## Search over strain along [100] under uniaxial stress for the target band gap of Ge2SeS (P2_1/m)

The question is which strain along [100] under uniaxial stress gives Ge2SeS (P2_1/m) a band gap of 1.293 eV, within 0.010 eV. It was answered by calculations with HSE06@PBE in GPAW 26.7.0. The geometries used here come from an earlier relaxation with rev-vdW-DF2, not with the method that produced the tabulated values. Bear in mind that we can only look at -2.4, -1.6, -0.8 and 0 %, since those are the settings for which runs can be done here.

The search begins at 0 %, which gives 1.423 eV. The first run sat at one end of the available settings and its value came out too high. That leaves only the settings on one side, so the next run uses -0.8 %, which gives 1.367 eV. A straight-line estimate through the last two runs lands at about -1.86 %. Since -1.6 % is the nearest available setting, that was run next, giving 1.291 eV. The search is finished: the result lies within the tolerance, reached in three runs.